# Finding the share of Zn replaced by Mg that gives ZnO (wurtzite) the required lattice parameter c

The question is at which share of Zn replaced by Mg the lattice parameter c of ZnO (wurtzite) reaches 5.19 Å, within 0.01 Å. We answer it with PET-OMAD-S calculations in UPET. Keep in mind that the calculations are available at 0, 25, 50, 75 and 100 % and at no other settings.

Starting at 100 %, we obtain 5.04 Å. We began at the edge of the range of settings, and the value fell short. The search can only continue on the remaining side, and the next candidate is 75 %, giving 5.11 Å. Drawing a straight line through the last two results, the target falls at about 46 %. The nearest setting we can use is 50 %. It gives 5.17 Å. Since the last step moved toward the target without reaching it, we go further, to 0 %, and obtain 5.22 Å. From a linear estimate through the last two points, the target should be reached at roughly 30 %. Running at the nearest setting, 25 %, gives 5.19 Å. This falls inside the tolerance, so no further runs are needed. In total the search took five runs.